At what share of Ge replaced by C does the lattice parameter b of Si3Ge3N8 (Pm) come to 2.80 Å, within 0.02 Å? This is settled by calculations with SevenNet-l3i5 in SevenNet 0.13.0. Runs could be performed at 0, 33.3, 66.7 and 100 % and at no other settings.

The search starts at 33.3 %, which gives 2.94 Å. Since the value is too high and one run leaves the direction open, the next run is at 0 %, giving 3.02 Å. Drawn through the last two runs, a straight line meets the target at about 92 %. The next run is at 100 %, the nearest setting, and gives 2.71 Å. A straight line through the last two runs reaches the target at about 71 %. The nearest available setting, 66.7 %, gives 2.81 Å. This is close enough to the target, and four runs suffice.

All runs are collected in the table below, in chronological order.

| share replaced (%) | b (Å) |
|---|---|
| 33.3 | 2.94 |
| 0 | 3.02 |
| 100 | 2.71 |
| 66.7 | 2.81 |